We are looking among 11 crystals that contain niobium for one with a formation energy of −3.0239 eV/atom, to within 0.1000 eV/atom. Each candidate is calculated separately with LDA in SIESTA.

The table below lists the volume per atom of each candidate, taken from earlier calculations.

```
candidate     structure  volume per atom (Å³)
Nb3Mo             Fm-3m                  16.6
TaNb3O8            Cmmm                  11.5
Nb2Bi2Te3Se5         Pm                  27.6
NbSn3Se4S4           Pm                  23.6
TaNb3P4              C2                  15.3
TiNbAl4            Amm2                  15.3
Rb2TaNbO6         Fm-3m                  12.8
TiNb2Se6            R-3                  20.6
NbMo          CsCl type                  16.1
ZrNbO4             R-3m                  10.3
BaNaNb2O6        P4/mmm                  12.7
```

A useful guide for crystals that contain niobium: in earlier results, a larger volume per atom mostly came with a higher formation energy. We choose candidates with this in mind. We begin with NbSn3Se4S4 and obtain −0.4298 eV/atom. Above target, so we go to Rb2TaNbO6, whose volume per atom is smaller at 12.8 Å³. Result: −2.9868 eV/atom. That meets the target of −3.0239 eV/atom within the tolerance, and the search stops here.